# Screening crystals of three elements for a target effective electron mass

Among 8 crystals of three elements, the aim is an effective electron mass of 0.26 mₑ within 0.01 mₑ. Candidates are calculated one after another with revPBE+D3(BJ) in Quantum ESPRESSO 7.5. Geometries come from an earlier relaxation with PBE. The table below lists the band gap of each candidate, taken from earlier calculations.

```
candidate  structure  band gap (eV)
ZnCd3Se4          Cm           0.71
MgIn2O4       spinel           1.98
CsSrCl3           P1           5.27
GaBP2          P-4m2           0.37
Al2AsP         P2_13           0.73
Al3Sb2As        P3m1           0.40
GaInP2         P-4m2           0.90
CsSrBr3           P1           4.45
```

In earlier results for crystals of three elements, those with a larger band gap were mostly the ones with a larger effective electron mass. This is used to pick the next candidate.

The first candidate is GaInP2, with an effective electron mass of 0.07 mₑ.

For CsSrBr3, chosen for its larger band gap of 4.45 eV after a result that was too low, the calculation gives 0.38 mₑ.

With the value above the target, MgIn2O4 is tried next for its smaller band gap of 1.98 eV. The result is 0.26 mₑ.

Since the result falls within the tolerance of the target, this crystal is the answer and the search ends.